**Tuning the transverse strain of LuAlGa2O6 (R3) through the strain along [0001] under uniaxial stress**

This search aims to find the strain along [0001] under uniaxial stress at which LuAlGa2O6 (R3) attains a transverse strain of 0.213 %, to within 0.040 %, using SevenNet-l3i5 calculations in SevenNet. Runs were possible at -2, -1, +1 and +2 % and at no other settings, which limits the question to these points.

At +1 %, the initial run gives −0.198 %. The value so far was too low. Because a crystal that is stretched in one direction usually shrinks across it, the next run used −1 %, which gave 0.204 %. The value is therefore acceptable, and the search concludes after two runs in total.